**Setting the minimum direct gap of Si4Ge (R3m) by variation of biaxial strain in the (0001) plane**

For Si4Ge (R3m), the biaxial strain in the (0001) plane was sought at which the minimum direct gap equalled 1.407 eV to within 0.020 eV. The minimum direct gap was calculated with PBE using CP2K. The calculations used structures that had previously been relaxed with PBEsol. No settings other than -1.5, -0.75, 0, +0.75 and +1.5 % could be used for the runs.

The initial setting was 0 %, for which 1.343 eV was obtained.

Being too low, the result called for a second run, since one run alone did not indicate the direction. At −0.75 %, the value was 1.460 eV. Between the neighbouring settings −0.75 % and 0 % the value passed the target of 1.407 eV, yet both results remained outside the tolerance. Setting −0.75 % gave the closest value, 1.460 eV, and a straight line through the two results reached the target near −0.41 %.